### Work function across films that contain germanium: finding a suitable candidate

Target: a work function of 3.714 eV, within 0.040 eV. Candidates: 14 films that contain germanium. Method: PBEsol in the unnamed code, one crystal per run.

The mean nearest-neighbour distances of the candidates, known from earlier calculations, are as follows:

<table>
<tr><th>candidate</th><th>crystal structure</th><th>film</th><th>mean nearest-neighbour distance (Å)</th></tr>
<tr><td>YPt2Ge2(110)</td><td>P4/nmm</td><td>8.4 Å</td><td>2.566</td></tr>
<tr><td>SrAlGe(11-20)</td><td>–</td><td>11 Å, Al at the surface</td><td>2.761</td></tr>
<tr><td>CoNiRuGe6(110)</td><td>Imm2</td><td>6.6 Å</td><td>2.419</td></tr>
<tr><td>V2CoRuGe2(100)</td><td>Pmn2_1</td><td>7.6 Å</td><td>2.303</td></tr>
<tr><td>BaAg2Ge2(100)</td><td>–</td><td>9 Å, Ag at the surface</td><td>2.720</td></tr>
<tr><td>ThCu2Ge2(100)</td><td>–</td><td>8 Å, Cu at the surface</td><td>2.529</td></tr>
<tr><td>NiPdSiGe(001)</td><td>P2_1</td><td>5.6 Å</td><td>2.350</td></tr>
<tr><td>Y2Ni2Ge(100)</td><td>Immm</td><td>8.2 Å</td><td>2.546</td></tr>
<tr><td>TiGe2(100)</td><td>Fddd</td><td>11.2 Å</td><td>2.568</td></tr>
<tr><td>Li4MgHg2Ge(11-20)</td><td>R3m</td><td>9.1 Å</td><td>2.696</td></tr>
<tr><td>NiPd2RuGe2(001)</td><td>P-4m2</td><td>19.2 Å</td><td>2.454</td></tr>
<tr><td>LaPt2SiGe(010)</td><td>Pmm2</td><td>6.5 Å</td><td>2.574</td></tr>
<tr><td>PdPtSiGe(010)</td><td>Pmc2_1</td><td>6.1 Å</td><td>2.420</td></tr>
<tr><td>WSiGe(0001)</td><td>P3_212</td><td>4.5 Å</td><td>2.522</td></tr>
</table>

In earlier results for films that contain germanium, candidates with a larger mean nearest-neighbour distance mostly showed a smaller work function. That trend guides the selection here. First up is NiPd2RuGe2(001), with a calculated work function of 4.798 eV. That is above the target, so the next candidate should have a larger mean nearest-neighbour distance: BaAg2Ge2(100), whose mean nearest-neighbour distance is 2.720 Å. It gives 3.741 eV. BaAg2Ge2(100), at 3.741 eV, is close enough to 3.714 eV, and the search ends.